Sought: the biaxial strain in the (100) plane at which Ti3TaNb4Ru8 (P4mm) has a density of 10.11 g/cm³, within 0.01 g/cm³. Calculations with PET-OMat-S in UPET. Calculations can be run at -0.5, 0, +0.5 and +1 % and at no other settings.

Starting at 0 %, the result is 10.06 g/cm³. It is known that stretching a crystal usually lowers its density. With the value too low, this favours -0.5 %, which gives 10.11 g/cm³. The search is complete after two runs, as this result lies within tolerance.